## Finding a target band gap among films with (11-20) faces

The question here was which of the 10 films with (11-20) faces reaches a band gap of 1.883 eV to within 0.070 eV. I used LDA in VASP and calculated the candidates one after the other. I started from earlier calculations of the mean nearest-neighbour distance, which I collected for all candidates in this table:

```
candidate         crystal structure                    film  mean nearest-neighbour distance (Å)
AlGaInAs3(11-20)                  –  8 Å, As at the surface                                 2.45
SnPbTe2(11-20)                 R-3m                   8.9 Å                                 2.96
GeSn2C(11-20)                   R3m                   5.8 Å                                 2.17
Ga3SbAsP(11-20)                P3m1                   4.0 Å                                 2.37
MgZn2O3(11-20)                 P3m1                   6.4 Å                                 1.88
PtBi(11-20)               NiAs type                   8.7 Å                                 2.73
MgZn3O4(11-20)                 P3m1                   8.0 Å                                 1.90
InNiCu(11-20)                  P3m1                   6.3 Å                                 2.50
Li5Br2Cl3(11-20)               R-3m                   7.2 Å                                 2.37
GaBP2(11-20)                    R3m                   3.5 Å                                 1.96
```

I chose the next candidate based on earlier results for films with (11-20) faces, where a larger mean nearest-neighbour distance usually comes with a smaller band gap.

The search started with MgZn3O4(11-20), whose band gap turned out to be 1.685 eV.

The value was too low. I therefore picked MgZn2O3(11-20), with a smaller mean nearest-neighbour distance of 1.88 Å, and got 1.843 eV.

I took this crystal as the answer, having made two runs.